Setting the maximum zone-centre phonon frequency without LO shift of GaP (zinc blende) with the strain along [111] under uniaxial stress: a worked example

Our task concerns GaP (zinc blende). We look for the strain along [111] under uniaxial stress at which its maximum zone-centre phonon frequency without LO shift is 343.21 cm⁻¹, within 0.20 cm⁻¹. The calculations use PBE and run in VASP. Only the following settings can be chosen for a run: -2, -1, 0, +1 and +2 %.

Our starting point is -2 %. There the calculation gives 355.22 cm⁻¹.

The first run sat at one end of the range of settings, and its result came out too high. That leaves settings on one side only. The next run, at 0 %, gives 343.62 cm⁻¹.

We are getting closer. To reach the target, we go further, to +1 %. This yields 342.46 cm⁻¹.

No setting hits the target this time. The neighbours 0 % and +1 % give results on either side of 343.21 cm⁻¹. Neither is within the tolerance. The nearer one is 0 %, at 343.62 cm⁻¹. If we join the two results with a straight line, it reaches the target at about +0.4 %.

For reference, the following table collects all the runs in the order we made them.

\begin{tabular}{lr}
\hline
strain (\%) & max. phonon at Γ, no LO shift (cm⁻¹) \\
\hline
-2 & 355.22 \\
0 & 343.62 \\
1 & 342.46 \\
\hline
\end{tabular}